At which share of Nb replaced by Hf does the lattice parameter a of Nb2AsP (Cm) reach 12.211 Å? We allow a tolerance of 0.005 Å and find the answer with r2SCAN calculations in VASP. Before we look for an answer, keep in mind that calculations can only be run at a fixed set of settings, namely 0, 5.56, 8.33 and 16.67 %.

As a starting point we choose 5.56 %, and the calculation gives 12.138 Å.

So far the value is too low. To learn which way to move, we need a second point, and we take it at 8.33 %. The result is 12.154 Å.

If we draw a straight line through the last two results, it meets the target at roughly 18.2 %. We take the closest available setting, 16.67 %, and get 12.209 Å.

This is close enough to the target of 12.211 Å, so the search ends after three runs.

The table below lists every run described above, in the order in which it was made.

```
share replaced (%)	a (Å)
5.56	12.138
8.33	12.154
16.67	12.209
```